### Looking through crystals that contain iron for a target value of density

Target: a density of 14.079 g/cm³, within 0.300 g/cm³, for one of 11 crystals that contain iron. Calculations are done one at a time with SevenNet-l3i5 in SevenNet. Candidates with their known mean atomic mass:

| candidate | structure | mean atomic mass (u) |
|---|---|---|
| Fe2IrSn | F-43m | 105.66 |
| Mn3Fe3Ge2 | R-3m | 59.70 |
| Fe3CoB4 | Pm | 33.71 |
| TaFe2W | Heusler | 119.12 |
| Fe3Co5 | Amm2 | 57.78 |
| V4Fe4BiAs3 | P-43m | 71.74 |
| AlFe2B2 | Cmmm | 32.06 |
| FeCo | Cmmm | 57.39 |
| Fe3Co2Pt | Cmmm | 80.08 |
| Fe2TeS3 | Pm | 55.91 |
| Fe2Re | P6_3/mmc | 99.30 |

Guide for the choice: in earlier results for crystals that contain iron, mean atomic mass and density mostly rise together.

1. Beginning with Fe3Co5 gives 8.585 g/cm³.
2. To bring the value up, TaFe2W is chosen (mean atomic mass 119.12 u, higher). Result: 14.134 g/cm³.

That matches. Search done after two runs.